Finding the biaxial strain in the (001) plane that gives TaWMo6 (Pm) the wanted density

Task: find the biaxial strain in the (001) plane at which the density of TaWMo6 (Pm) reaches 12.516 g/cm³, within 0.010 g/cm³. We answer this with PET-OMAD-S calculations in UPET. You can run the calculation at -1, -0.5, 0, +0.5 and +1 %, but at no other setting.

The first run is at +0.5 %. It gives 12.431 g/cm³. So far the result is too low. We use a known fact here: stretching a crystal usually lowers its density. This points to 0 %, which gives 12.489 g/cm³. The result moved toward the target but did not reach it. So we go on to −0.5 % and get 12.547 g/cm³. Settings −0.5 % and 0 % sit next to each other. The target 12.516 g/cm³ falls between their results. Neither is close enough. The nearer one is 0 %, with 12.489 g/cm³. Drawing a line between them, we reach the target at about −0.23 %.